## Finding the share of As replaced by Sb that gives As2O3 (P2_1/c) its wanted mean nearest-neighbour distance

At which share of As replaced by Sb does the mean nearest-neighbour distance of As2O3 (P2_1/c) reach 1.8149 Å, within 0.0090 Å? Calculations with PBE+D3(BJ) in VASP answer this. Only the settings 0, 37.5, 50, 75 and 100 % are available for a run, and the search stays within them.

The search begins at 50 %, which gives 1.8576 Å. This is too high, and a single run does not show which way to go. A second run at 100 % gives 2.0043 Å. A straight line through the last two runs reaches the target at about 35 %. The nearest available setting is 37.5 %, and it gives 1.8436 Å. Still not far enough, so the search moves further to 0 %, which gives 1.8202 Å. This lies within the tolerance, so the search stops after four runs.